### Finding the biaxial strain in its plane that gives NbS2 (single layer) a target maximum zone-centre phonon frequency without LO shift

We want to find the biaxial strain in its plane at which NbS2 (single layer) has a maximum zone-centre phonon frequency without LO shift of 311.05 cm⁻¹, to within 2.00 cm⁻¹, using GFN1-xTB in tblite 0.8.0. The settings open to us are 0, +1, +2 and +3 %, and no runs are possible in between.

A first run at 0 % comes out at 348.25 cm⁻¹. The first run used the setting at the very end of the range, and its result came out too high. That leaves only the settings on one side of it, so the next run used +2 %, which gave 322.10 cm⁻¹. From a straight line through the previous two points, the target should lie at roughly +2.8 %. Running at the nearest setting, +3 %, gives 311.91 cm⁻¹. This lies within the tolerance of the target, so the search ends here, after three runs.